At what biaxial strain in the (0001) plane does the density of Al3GaO6 (R3) reach 4.718 g/cm³, within 0.010 g/cm³? Calculations with LDA in the unnamed code answer this. The choice of setting is limited to -1.5, -0.75, 0, +0.75 and +1.5 %.

The first run, at -1.5 %, gives 4.874 g/cm³. Current value: too high. Because stretching a crystal usually lowers its density, we move to -0.75 %. Result: 4.822 g/cm³.

By a linear estimate, the target lies at about +0.75 %. The closest available setting is +0.75 %, and it gives 4.720 g/cm³. Close enough to the target of 4.718 g/cm³. The search ends after three runs.